## Which of the point defects in crystals that contain nitrogen has the wanted substitution energy?

Using VASP with PBEsol, candidates from 11 point defects in crystals that contain nitrogen are calculated one by one until the substitution energy matches 7.1 eV within 0.3 eV. Before starting, look at the change in volume per atom of the candidates, which earlier calculations provide:

| candidate | crystal structure | defect | change in volume (%) |
|---|---|---|---|
| Ta2NbN3 | P-62m | Sb-doped, cell of 36 atoms | 2.216 |
| Sc4AlN5 | I4/m | S-doped, cell of 30 atoms | 3.486 |
| Ge3N4 | P6_3/m | Si-doped, cell of 28 atoms | -1.347 |
| SrMg2N2 | P4mm | C-doped, cell of 40 atoms | 0.960 |
| YScInN3 | P3m1 | Ga-doped, cell of 24 atoms | -1.933 |
| ZrN | rock salt | Pb-doped, cell of 32 atoms | 2.594 |
| VFeN2 | P-4m2 | Cr-doped, cell of 32 atoms | -0.504 |
| Ca3SbN | Pm-3m | Se-doped, cell of 35 atoms | -0.822 |
| Hf4CN | Cmmm | Ta-doped, cell of 24 atoms | -0.934 |
| Si3N4 | I-43d | C-doped, cell of 28 atoms | 1.197 |
| Zr2Hf2N3 | R3m | O-doped, cell of 28 atoms | -0.008 |

In earlier results for point defects in crystals that contain nitrogen, crystals with a larger change in volume per atom mostly show a higher substitution energy. That is the rule used here to select candidates.

The search begins with Sb-doped Ta2NbN3, whose substitution energy is 6.7 eV.

Since the result is too low, we pick a crystal with a larger change in volume per atom, namely Pb-doped ZrN (2.594 %), and get 7.1 eV.

Here the search ends, since this is the crystal we wanted.